The question is at which pressure the mean nearest-neighbour distance of Ti2InN (P6_3/mmc) reaches 2.2630 Å, within 0.0020 Å. Calculations with PBEsol in VASP answer it. Only the settings 0, 3, 6, 9 and 12 GPa are available for runs.

The search starts at 0 GPa. The value there is 2.2980 Å.

It is known that pressure usually brings the atoms closer together. The value reached so far is too high. The next run therefore uses 3 GPa. Its result is 2.2855 Å.

A linear estimate from the last two runs puts the target near 8.4 GPa. The run is made at 9 GPa, the closest setting. The result is 2.2632 Å.

This is close enough to the target. No further runs are needed.